I searched for the biaxial strain in the (001) plane at which the mean nearest-neighbour distance of WMo3Te8 (Pm) comes to 2.721 Å, with a tolerance of 0.001 Å, running PBE+D3(BJ) in GPAW 26.7.0. The only settings I can do runs at are -2, -1, 0, +1 and +2 %.

First I tried 0 %. That gives 2.728 Å. At this point the value is too high. Since stretching a crystal usually moves its atoms apart, I moved to -2 %, which gave 2.721 Å. That meets the target within the tolerance, after two runs.